Selection of crystals that contain titanium with a given volume per atom

Which of 11 crystals that contain titanium has a volume per atom of 15.090 Å³, within 0.200 Å³? The volume per atom is calculated with PBEsol in GPAW, one candidate at a time.

The mean atomic mass of each candidate is already known and is listed below.

\begin{tabular}{lrr}
\hline
candidate & structure & mean atomic mass (u) \\
\hline
TiTa3Mo4 & Cmm2 & 121.81 \\
TiTa & P4/nmm & 114.41 \\
TiW4 & C2/m & 156.65 \\
TiTa2AlC2 & P6\_3/mmc & 76.80 \\
TiTa3Zn2Si2 & Fmm2 & 97.21 \\
HfTiCd2O6 & R3 & 54.72 \\
TiWGe & P-62m & 101.45 \\
TiGeO4 & P-42\_1m & 30.75 \\
TiCrAlC & P-3m1 & 34.71 \\
TiTaAl2C4 & C2/m & 41.35 \\
Mg2ZrTiO6 & Pmm2 & 28.37 \\
\hline
\end{tabular}

Earlier results for crystals that contain titanium show that those with a higher mean atomic mass mostly have a larger volume per atom. This trend guides the choice of candidates.

1. The search begins with HfTiCd2O6. Its volume per atom is 11.902 Å³.
2. This is too low, so a crystal with a higher mean atomic mass is next: TiTa, with a mean atomic mass of 114.41 u. It gives 17.148 Å³.
3. A straight line through the last two results puts the target at a mean atomic mass of about 90.99 u. Of the remaining candidates, TiTa3Zn2Si2 comes nearest (97.21 u) and gives 15.082 Å³.

This crystal satisfies the tolerance and is the one looked for, and the search concludes after three runs.